Goal for YHSe (P-6m2): find the biaxial strain in the (0001) plane at which its density reaches 5.53 g/cm³, within 0.01 g/cm³. We calculate this with PET-OMat-S in UPET 0.3.1. The available settings are limited to 0, +0.5, +1 and +1.5 %, and the answer must be sought among these.

First run at 0 %: 5.58 g/cm³. The value so far is too high. Since stretching a crystal usually lowers its density, the next run uses +0.5 %, which gives 5.53 g/cm³. Close enough to 5.53 g/cm³, so we're done.